**Finding the share of Cd replaced by Zn that gives CdTe (zinc blende) a chosen Young's modulus**

Calculations with PBEsol in Quantum ESPRESSO seek the share of Cd replaced by Zn at which the Young's modulus of CdTe (zinc blende) equals 50.8 GPa, within 1.0 GPa. Calculations are available only at 0, 25, 50, 75 and 100 %.

The first run, at 0 %, gives 38.0 GPa.

A result that is too low at an extreme setting leaves settings on one side only. The search therefore continued with 50 %. This run gave 47.9 GPa.

A linear estimate from the last two runs puts the target near 65 %. The closest setting is 75 %, which gives 54.2 GPa.

Between the neighbouring settings 50 % and 75 %, the result crosses the target of 50.8 GPa. Both results remain outside the tolerance. Of the two, 50 % comes closest, with 47.9 GPa. By a straight line, the target would be reached at about 62 %.

Each run described above is listed below. The rows follow the order of the runs.

| share replaced (%) | Young's modulus (GPa) |
|---|---|
| 0 | 38.0 |
| 50 | 47.9 |
| 75 | 54.2 |